For Hf2SiSnO8 (I-4m2), we look for the biaxial strain in the (100) plane that gives a band gap of 2.890 eV (within 0.040 eV). Calculations with PBEsol in the unnamed plane-wave code will tell us. The answer must come from the settings we can actually run. Those are 0, +1.5, +3 and +4.5 %, and only those.

We start at 0 %. The result is 3.478 eV. We started at the extreme setting. The value was too high. So we can only move in one direction, and +1.5 % comes next. It gives 3.142 eV. Fit a straight line to the last two points. The target falls at roughly +2.6 %. So we run at +3 %, the nearest setting. We get 2.890 eV. This is within the tolerance, and the search ends. In total we made three runs.